Matching a change in volume per atom within point defects in crystals that contain mercury

Among 8 point defects in crystals that contain mercury, one with a change in volume per atom of -1.07 % (tolerance 0.20 %) is wanted. Candidates are calculated singly with LDA in CP2K. For each candidate, the distance to the site's neighbours is already known from previous calculations:

| candidate | crystal structure | defect | mean distance to neighbours (Å) |
|---|---|---|---|
| HgCN2 | P2_1/c | Cd-doped, cell of 32 atoms | 2.2204 |
| HgZnTe2 | P6_3mc | Ga-doped, cell of 32 atoms | 2.7370 |
| CaHgSO | P6_3mc | 12.5% F, +1.6% biaxial strain in the (0001) plane | 2.4998 |
| Cd4Hg2SeS5 | P3m1 | Al-doped, cell of 36 atoms | 2.3618 |
| ZnCd5Hg2Se8 | Cm | As-doped, cell of 32 atoms | 2.5431 |
| Cd3HgTe3S | P3m1 | 16.7% P | 2.5465 |
| HgS | zinc blende | Te-doped, cell of 32 atoms | 2.7514 |
| CdHg4Te5 | I-4m2 | 25% In | 2.8548 |

Earlier results for point defects in crystals that contain mercury show that those with a larger distance to the site's neighbours mostly have a larger change in volume per atom. This guides the choice of the next candidate.

We start with As-doped ZnCd5Hg2Se8. Its change in volume per atom comes out as -0.27 %. Too high. The next candidate, Al-doped Cd4Hg2SeS5, has a smaller distance to the site's neighbours of 2.3618 Å and gives -0.58 %. Since the value is too high, we choose Cd-doped HgCN2, whose distance to the site's neighbours is smaller at 2.2204 Å. The result is -1.88 %. Status: no hit. The results collected so far and the search rule narrow the distance to the site's neighbours of the wanted crystal to between 2.2204 Å and 2.3618 Å. None of the candidates not yet run lies inside this window. The closest value was -0.58 %, for Al-doped Cd4Hg2SeS5.